Calculations with PBE in VASP 6.6.1 were used to find at which strain along [111] under uniaxial stress the Fermi velocity of AlRu (CsCl type) came to 5.367 ×10⁵ m/s, within 0.006 ×10⁵ m/s. Only the settings -1, 0, +1 and +2 % were open to calculation.

The run at 0 % came first and gave 5.455 ×10⁵ m/s. With the result too high and no direction yet known, the next run was placed at +2 %. It gave 5.368 ×10⁵ m/s. The target of 5.367 ×10⁵ m/s was thereby met within the tolerance, and the search ended after two runs.